## Crystals of space group Pm: selection of a candidate by volume per atom

The task is to identify which of 9 crystals of space group Pm has a volume per atom of 18.1 Å³, within 0.5 Å³. The volume per atom is calculated with SevenNet-l3i5 in SevenNet, one candidate at a time.

Known values of the mean atomic mass are listed for each candidate in the table below.

```
candidate,mean atomic mass (u)
NiPt4W2Si5,112
Hf4Te3SO20,52
HfV3O8,38
Si2Ge4SnPb,84
LaYSc2O6,41
ScZn2GaIn2O8,43
TaNbSb2O10,48
AlGa3O6,33
Cd4Te3Se,114
```

The choice of candidates is guided by earlier results for crystals of space group Pm, in which a higher mean atomic mass mostly accompanies a larger volume per atom.

1. Cd4Te3Se is calculated first. Its volume per atom is 34.8 Å³.
2. This is too high, so a crystal with a lower mean atomic mass is taken next. The choice is ScZn2GaIn2O8, with a mean atomic mass of 43 u, and it gives 12.6 Å³.
3. According to a linear estimate based on the last two results, the target corresponds to a mean atomic mass of about 61 u. Hf4Te3SO20, at 52 u, is the closest candidate remaining and gives 17.9 Å³.

This result matches the target within the tolerance, so the crystal is the one being looked for. The search required three runs.